Finding the wanted electron–phonon coupling constant among crystals that contain calcium

You want to know which of 8 crystals that contain calcium comes to an electron–phonon coupling constant of 0.351, give or take 0.007. I work through them one at a time with r2SCAN in the unnamed code. We already have the Drude plasma energy for every candidate from earlier calculations. They are:

```
candidate          Drude plasma energy (eV)
CaCd (CsCl type)                       6.49
CaAg2Ge2 (I4/mmm)                      5.39
CaNi2Ge2 (I4/mmm)                      5.34
CaCuO2 (P4/mmm)                        4.36
CaSi (Cmcm)                            2.70
CaSi2 (CdI2 type)                      2.96
CaCo2Ge2 (I4/mmm)                      3.81
CaMg3 (Fm-3m)                          5.01
```

Earlier results for crystals that contain calcium show that those with a higher Drude plasma energy mostly have a larger electron–phonon coupling constant, and I use that to guide the choice. For CaCuO2, the first candidate, the electron–phonon coupling constant comes out at 0.112. That is too low, so I take a crystal with a higher Drude plasma energy next: CaCd, whose Drude plasma energy is 6.49 eV. It gives 0.353. This lies within the tolerance, so the search ends with this crystal after two runs.